## Which pressure gives SiHCl2 (P2_1/c) the wanted mean nearest-neighbour distance

The aim is to find the pressure at which the mean nearest-neighbour distance of SiHCl2 (P2_1/c) comes to 1.771 Å, within 0.001 Å, using rVV10 calculations in the unnamed plane-wave code. The accessible settings are limited to 0, 2, 4 and 6 GPa, and no intermediate values can be run.

A first run at 4 GPa yields 1.766 Å.

Because pressure usually brings the atoms closer together, a value that is too low indicates which side to search next. The choice is 0 GPa, giving 1.778 Å.

Drawing a straight line through the last two results points to about 2.3 GPa. At 2 GPa, the nearest setting available, the result is 1.771 Å.

This is within the tolerance of the target, and the search ends.